Problem: which of 14 crystals that contain indium has a mean nearest-neighbour distance of 2.79 Å within 0.03 Å? The mean nearest-neighbour distance is calculated one candidate at a time with PBE+D3(BJ) in VASP 6.6.1.

Values of mean atomic mass, already known for all candidates, are as follows.

```
candidate      structure  mean atomic mass (u)
InAuBr2             P3m1                117.90
In2Sb2Te3Se3          Pm                109.29
LiIn2          CdI2 type                 78.86
VInTe4             P-6m2                112.69
GaIn2SbAs2         I-4m2                 95.16
Al3InB4N8           Pmm2                 21.94
AlInBiSb            Pmm2                118.14
Al5InAs3N3          P3m1                 43.04
InSb                C2/m                118.29
GaIn2Se4            P3m1                 87.89
In4TeSeC2            R3m                 86.23
InAlSb2              R3m                 96.33
In3Sb3Te4SeS4         Cm                 95.16
Ga6In2TeSe7         P3m1                 83.02
```

Earlier results for crystals that contain indium show that those with a higher mean atomic mass mostly have a larger mean nearest-neighbour distance. This guides the choice of the next candidate.

The first candidate is VInTe4, with a mean nearest-neighbour distance of 2.85 Å.

The result exceeds the target. The next candidate has a lower mean atomic mass: In2Sb2Te3Se3 (109.29 u), giving 2.79 Å.

This is the crystal sought. The search is complete after two runs.